### Search among crystals that contain sulfur for a given band gap

Aim: find which of 13 crystals that contain sulfur has a band gap of 2.59 eV, within 0.07 eV. The band gap is calculated with evGW0@r2SCAN in VASP 6.6.1, one candidate at a time. The structures used here come from a relaxation with r2SCAN+D3(BJ). That step came first.

The mean atomic mass is already known for each candidate:

| candidate | mean atomic mass (u) |
|---|---|
| ZrSi3S8 (P-3m1) | 36 |
| H5C9SClO (P-1) | 12 |
| HfS2 (CdI2 type) | 81 |
| Sn3SeS5 (R3) | 66 |
| WMo3SeS7 (Cm) | 65 |
| SiS2 (CdI2 type) | 31 |
| WMo3Se4S4 (Cm) | 76 |
| WS2 (R3m) | 83 |
| CS2 (rutile) | 25 |
| Zr3SeS5 (R3) | 57 |
| WMo3Se6S2 (Cm) | 84 |
| ZrS2 (CdI2 type) | 52 |
| ZrHfS4 (P-3m1) | 66 |

The choice uses a trend seen before in crystals that contain sulfur. Crystals of this kind with a higher mean atomic mass mostly have a smaller band gap.

WMo3SeS7 is calculated first. The band gap is 1.41 eV.

The last result is too low, so the search moves to a lower mean atomic mass. ZrSi3S8 (36 u) gives 1.27 eV.

The result of ZrSi3S8 contradicts the rule of thumb. It lies further from the target. The mean atomic mass is not the only factor. The search goes on. Since the result is below the target, a crystal with a lower mean atomic mass is chosen next. This is H5C9SClO, whose mean atomic mass is 12 u, and its result is 3.15 eV.

A straight line through the last two results puts the target at a mean atomic mass of about 19 u. Of the candidates left, CS2 comes nearest with 25 u, and it gives 5.83 eV.

This step went away from the target, although the rule of thumb said otherwise. So the mean atomic mass does not explain everything. CS2 is set aside, and the search continues. As the result lies above the target, the next choice is SiS2, with a higher mean atomic mass of 31 u. It gives 2.61 eV.

The candidate SiS2 gives 2.61 eV, which meets the target of 2.59 eV. The search used five runs.